We seek, among 12 crystals that contain strontium, a crystal with a Debye temperature of 236.42 K. A deviation of 10.00 K is accepted. Each candidate is calculated separately with PET-MAD-S 1.6, using UPET.

Below, the candidates appear with their known mean atomic mass.

\begin{tabular}{lr}
\hline
candidate & mean atomic mass (u) \\
\hline
SrWO4 (I4\_1/amd) & 55.9 \\
SrTiO3 (cubic perovskite) & 36.7 \\
Sr3CaHg2Sn2 (P-4m2) & 117.7 \\
Ba2SrSO6 (Fm-3m) & 49.0 \\
BaSrF4 (Pmn2\_1) & 50.2 \\
BaSrIn6 (Fm-3m) & 114.2 \\
Sr2AuP (Heusler) & 100.8 \\
SrZnNF (P4/nmm) & 46.5 \\
Sr3CdF8 (Pm-3m) & 43.9 \\
SrPdP (P6\_3/mmc) & 75.0 \\
BaSrSn6 (Fm-3m) & 117.2 \\
CsSrF3 (cubic perovskite) & 55.5 \\
\hline
\end{tabular}

We draw on earlier results for crystals that contain strontium. In these, a higher mean atomic mass usually comes with a lower Debye temperature. The search is guided accordingly.

1. First, BaSrSn6 is calculated. Its Debye temperature is 183.61 K.
2. This is too low. The next candidate should have a lower mean atomic mass. We take Sr2AuP, with a mean atomic mass of 100.8 u. It gives 234.60 K.

This crystal meets the requirement, and the search ends.